Target: a change in volume per atom of 0.4 %, within 0.1 %, among 10 point defects in crystals that contain arsenic. Calculations run one candidate at a time, with PBEsol in GPAW 26.7.0. From earlier calculations, distance to the site's neighbours for each candidate is as follows.

\begin{tabular}{lrrr}
\hline
candidate & crystal structure & defect & mean distance to neighbours (Å) \\
\hline
Ga3AlAs4 & Pmm2 & Zn-doped, cell of 32 atoms & 2.4258 \\
K4ZnAs2 & R-3m & Au-doped, cell of 28 atoms & 2.4316 \\
Ga2In2SbAs3 & R3m & Fe-doped, cell of 32 atoms & 2.4096 \\
Al3As2P & P3m1 & 8.33\% Sn & 2.5994 \\
Al3SbAsP & P3m1 & Sn-doped, cell of 24 atoms & 2.5934 \\
AlGaIn2As4 & R3m & Cd-doped, cell of 32 atoms & 2.5869 \\
AlInAsP & Pmm2 & 12.5\% Pb & 2.7172 \\
Ga4InAs5 & I-4 & 25\% Be & 2.2523 \\
InAs & zinc blende & S-doped, cell of 32 atoms & 2.6484 \\
In2AsP & P-4m2 & 12.5\% Cd & 2.5563 \\
\hline
\end{tabular}

Among point defects in crystals that contain arsenic, a larger distance to the site's neighbours has mostly gone with a larger change in volume per atom in earlier results, so that guides which candidate to try.

The search begins with AlInAsP with 12.5% Pb, whose change in volume per atom is 1.4 %. The value lies above the target. A smaller distance to the site's neighbours is called for, and S-doped InAs, at 2.6484 Å, gives 0.4 %. This is the crystal sought, and the search ends.